Here is how I searched 9 crystals that contain chlorine for a formation energy of −0.800 eV/atom, to within 0.050 eV/atom. Each candidate was calculated separately with PBE in SIESTA.

Here is the mean nearest-neighbour distance for each candidate, taken from earlier calculations:

```
candidate	structure	mean nearest-neighbour distance (Å)
Cs2AlInBr2Cl4	I4/mmm	2.7602
Na5BrCl4	I4/mmm	2.8437
HfBrCl	P4/nmm	2.7546
CsK3Cl4	Pm-3m	3.3019
Sb4PClO4	C2/m	2.3328
Cs5ICl4	P4/mmm	3.5395
Ba4ICl3F4	I4mm	2.8781
CsNaCl2	R-3m	3.0947
Cs2CdPbCl6	P4/mmm	2.9339
```

From what we already know about crystals that contain chlorine, a lower formation energy usually comes with a larger mean nearest-neighbour distance. That guided the next pick. The first crystal I calculated was Ba4ICl3F4, which gave −3.499 eV/atom. As the last result was too low, the search moved to a smaller mean nearest-neighbour distance and took Sb4PClO4 (2.3328 Å), giving −0.815 eV/atom. That makes this the crystal I was after, matching −0.800 eV/atom closely enough.